## Finding a target ionisation energy for LaSO (Cmce) by varying the thickness of a film with (110) faces

Here we search for the thickness of a film with (110) faces that gives LaSO (Cmce) an ionisation energy of 3.683 eV, with a tolerance of 0.020 eV, by running r2SCAN+D3(BJ) calculations in the unnamed plane-wave code. Runs are available at 5.4, 8, 10.7 and 13.4 Å and at no other settings.

Our starting point is 8 Å, which gives 3.924 eV. The value is above the target, but a single run does not show the direction. A second run at 10.7 Å gives 3.797 eV. That was a step the right way but too small. Going on to 13.4 Å gives 3.687 eV. That result is close enough to 3.683 eV, and we can stop.

The table below lists every run described above, in the order in which it was made.

| thickness (Å) | ionisation energy (eV) |
|---|---|
| 8 | 3.924 |
| 10.7 | 3.797 |
| 13.4 | 3.687 |